### Searching crystals that contain zinc for a target band gap

The goal is to find, among 14 crystals that contain zinc, one with a band gap of 2.74 eV ± 0.10 eV. Each candidate is calculated with PBEsol in VASP 6.6.1. Previous calculations provide the mean nearest-neighbour distance of every candidate, as listed below.

| candidate | mean nearest-neighbour distance (Å) |
|---|---|
| Zn2GeSnP4 (I-4) | 2.3665 |
| ZnPb2N2 (I4/mmm) | 2.0149 |
| Mg3ZnCd2Se3S3 (P31m) | 2.4440 |
| Zn4HgTe5 (R3m) | 2.6439 |
| Zn2Ni5Cu (I4/mmm) | 2.4878 |
| ZnNiS2 (C2/m) | 2.2220 |
| LiZn2Pt (Heusler) | 2.6044 |
| Zn6Te3SeS2 (P31m) | 2.4201 |
| ZnFeNi2 (Pmmm) | 2.4758 |
| ZnAl6SiN8 (Pm) | 1.8482 |
| Mg3ZnF8 (C2/m) | 1.9906 |
| Na2HfZnO4 (C2/m) | 2.1679 |
| Zn3Se2S (P3m1) | 2.3783 |
| Zn2SnF6 (P-62m) | 2.0896 |

Among crystals that contain zinc, a larger mean nearest-neighbour distance has mostly gone with a smaller band gap in earlier results. The search uses this to pick candidates. For Zn6Te3SeS2, the first candidate, the calculated band gap is 0.32 eV. The value falls short. ZnPb2N2, with a smaller mean nearest-neighbour distance of 2.0149 Å, is tried next and gives 0.00 eV. This runs against the rule of thumb. The result for ZnPb2N2 lies further from the target, so the mean nearest-neighbour distance does not tell the whole story. Since the value is too low, we choose ZnAl6SiN8, whose mean nearest-neighbour distance is smaller at 1.8482 Å. The result is 2.75 eV. This crystal matches the target of 2.74 eV, and the search ends after three runs.